## Which of the crystals that contain indium came closest to the wanted effective hole mass

Which of 13 crystals that contain indium had an effective hole mass of 0.605 mₑ, within 0.030 mₑ? To find out, we calculated the effective hole mass of one candidate at a time, using r2SCAN in VASP.

We began by looking up the band gap of each candidate, which earlier calculations had already provided. These values are collected here.

```
candidate          band gap (eV)
SrLaInO4 (I4mm)             3.26
In3AsP2 (Pmn2_1)            0.61
GaIn4BN6 (P3)               0.61
AlIn3Sb2As2 (C2)            0.49
GaInB2N4 (Pm)               1.05
ZnIn4CdS8 (F-43m)           1.74
Al2GaInP4 (Pm)              1.84
AlIn3Ag4Te8 (C2)            0.77
AlGa3In4N8 (P3m1)           0.30
AlGaIn8As10 (Cm)            0.31
InAlN2 (P-6m2)              1.17
GaIn4B3N8 (P3m1)            0.40
ScIn5N6 (R3)                0.92
```

From earlier results we knew that, for crystals that contain indium, the effective hole mass mostly rose with the band gap. So when we needed a larger effective hole mass, we looked at candidates with a larger band gap.

We started with ZnIn4CdS8. Its effective hole mass was 0.983 mₑ. The result was above the target. We therefore picked In3AsP2, with a smaller band gap of 0.61 eV, and got 0.128 mₑ. The last two results defined a straight line, which met the target at a band gap of about 1.24 eV. We chose InAlN2 (1.17 eV) as the closest match and obtained 0.603 mₑ. The value lay within the tolerance, so this crystal was the one, and the search was complete after three runs.